## Choosing the share of N replaced by C that gives YScAl4N6 (Cm) a target lattice parameter b

At which share of N replaced by C does YScAl4N6 (Cm) reach a lattice parameter b of 10.18 Å, within 0.02 Å? This is answered with PBE calculations in VASP. Only the settings 0, 5.56, 8.33 and 16.67 % are available for calculation.

At 0 %, the first run yields 10.02 Å. A value that is too low at the end of the range leaves only one direction open. This was the case for the first run. The next run used 5.56 %. The calculation gave 10.12 Å. From a straight line through the last two results, the target lies at about 8.9 %. The next run is at 8.33 % and gives 10.17 Å. The deviation from 10.18 Å is within the tolerance. In total, the search took three runs.